**Which of the crystals that contain scandium has the wanted minimum direct gap**

Here we search 10 crystals that contain scandium for a minimum direct gap of 2.063 eV, allowing 0.200 eV. The calculations use r2SCAN in the unnamed plane-wave code and treat one candidate at a time.

Earlier calculations provide the formation energy of every candidate, which we collect here.

```
candidate   structure  formation energy (eV/atom)
BaScBO3F2       P-62c                      -3.572
ScAlN2         P4/mmm                      -1.623
ScAlIn2N4       P-42m                      -0.864
ScTaO4           P2/c                      -3.487
ScHfTiCuO6         R3                      -3.066
ScTa3O9          Pnma                      -3.204
Sc3AlN4          R-3m                      -1.948
Sc3InN4        P4/mmm                      -1.601
ScSnSe2I        I-4m2                      -1.027
Sr2ScNbO6       Fm-3m                      -3.407
```

For crystals that contain scandium, earlier results suggest a simple trend: the formation energy and the minimum direct gap tend to move in opposite directions, so a higher formation energy mostly means a smaller minimum direct gap. We let this trend guide the search.

1. We begin with ScTaO4, which gives 4.672 eV.
2. Since the value is too high, the next candidate should have a higher formation energy. We take Sc3AlN4, with -1.948 eV/atom, which gives 1.916 eV.

That matches the target of 2.063 eV, so this is the crystal we wanted, and the search is complete after two runs.